The aim is a minimum direct gap of 3.478 eV (tolerance 0.010 eV) for SrSnO3 (Imma), to be reached by varying the strain along [010] under uniaxial stress. Calculations use HSE06 in VASP. No setting other than 0, +1.2, +2.4 and +3.6 % can be sampled.

The search begins at 0 %, with a result of 3.551 eV. The opening run at the edge of the range produced a value that is too high. With one side excluded, the search continues at +2.4 %, which yields 3.409 eV. From a straight line through the last two runs, the target lies near +1.2 %. Running at the nearest setting, +1.2 %, yields 3.478 eV. This value falls inside the tolerance, which concludes the search.

The table below summarizes every run in chronological order.

| strain (%) | minimum direct gap (eV) |
|---|---|
| 0 | 3.551 |
| 2.4 | 3.409 |
| 1.2 | 3.478 |